**Search over biaxial strain in the (10-10) plane for a chosen density of Cd3SeS2 (P3m1)**

For Cd3SeS2 (P3m1) we search for the biaxial strain in the (10-10) plane that gives a density of 5.188 g/cm³ within 0.007 g/cm³. Each run is a PET-OMAD-S calculation in UPET 0.3.1. Calculations can be done at -3, -2, -1 and 0 %, and at no other setting.

We start at -3 % and get 5.285 g/cm³. The current result is too high. It helps to recall that stretching a crystal usually lowers its density. Following that, we moved to -1 %, with a result of 5.189 g/cm³. That is within the tolerance, so the search ends here.